Screening crystals that contain gallium for a target band gap

The aim here is to find which of 15 crystals that contain gallium has a band gap of 1.7 eV within 0.1 eV, calculating the band gap with HSE06 in VASP 6.6.1 for one candidate at a time. Before these calculations, all structures were relaxed with PBEsol. The following table gives the known mean atomic mass of each candidate.

\begin{tabular}{lr}
\hline
candidate & mean atomic mass (u) \\
\hline
Sc2GaInO6 (R-3) & 37.0 \\
LiGaS2 (P-3m1) & 35.2 \\
GaAlAs2 (Pmc2\_1) & 61.6 \\
AlGaInBP4 (Cm) & 43.3 \\
GaInCu2O4 (P2/m) & 47.0 \\
Al4Ga2As5N (P3m1) & 53.0 \\
RbHf2GaO6 (P4/mmm) & 60.8 \\
GaAuSe2 (P3m1) & 106.2 \\
Al2GaInN4 (R3m) & 36.8 \\
GaAg2BTeSe3 (P1) & 82.6 \\
AlGa5As6 (P3m1) & 68.8 \\
Ga5InAs5P (P3m1) & 72.4 \\
Al2Ga2Sb3As (Cm) & 79.2 \\
Sc2AlGaN4 (Imm2) & 30.3 \\
Al2GaInTe4 (I222) & 93.6 \\
\hline
\end{tabular}

Since earlier results for crystals that contain gallium mostly pair a higher mean atomic mass with a smaller band gap, candidates were chosen with this in mind. Starting with AlGa5As6, the calculation yields 1.5 eV. Being too low, the result leads to GaAlAs2, a candidate with a lower mean atomic mass of 61.6 u. Its calculation gives 1.8 eV. The value is close enough to 1.7 eV to identify this crystal as the one sought, after two runs.